### The density of MoC (WC type) as a function of pressure

The task is to find the pressure that brings the density of MoC (WC type) to 8.812 g/cm³ within 0.020 g/cm³. To this end, calculations were performed with PBEsol in ABINIT 10.8.3. The available settings are limited to 0, 5, 10, 15 and 20 GPa, and calculations at intermediate values are not possible.

The initial run was made at 15 GPa and produced 9.148 g/cm³. The value obtained so far is too high. Since pressure raises the density, the next run was made at 10 GPa, which gives 9.040 g/cm³.

A straight line through the last two runs reaches the target at about −0.6 GPa. The nearest available setting is 0 GPa, which gave 8.812 g/cm³. The result is within the tolerance, so no further runs are required.

All of the runs discussed in this section are collected below in chronological order.

| pressure (GPa) | density (g/cm³) |
|---|---|
| 15 | 9.148 |
| 10 | 9.040 |
| 0 | 8.812 |